A target mean nearest-neighbour distance among crystals of space group P-6m2

Among 15 crystals of space group P-6m2, which one has a mean nearest-neighbour distance of 2.739 Å? The tolerance is 0.030 Å. Candidates are calculated one after another with rev-vdW-DF2 in VASP 6.6.1. The known mean atomic mass of each candidate is given in the following table.

```
candidate,mean atomic mass (u)
ZnPbSe2,107.63
VSbS4,50.16
CdSnSe2,97.27
TaPt2MoSe8,108.24
Re2SeS3,91.26
TiSiC2,24.99
Al2SbF,48.68
BSb,66.28
AlBP2,24.93
ZrWS4,67.22
TiTeSe,84.81
ScInSbI,102.11
TaMo3Te8,124.13
ReMo3S8,60.88
BeAu2SiC2,75.84
```

Earlier results indicate a rule for crystals of space group P-6m2. Those with a higher mean atomic mass mostly show a larger mean nearest-neighbour distance. The search relies on this rule.

We start with BeAu2SiC2. The calculation gives 2.077 Å.

The result falls short of the target. So we choose TaMo3Te8, whose mean atomic mass is higher at 124.13 u. Its result is 2.750 Å.

The tolerance is met by this crystal. The search took two runs in total.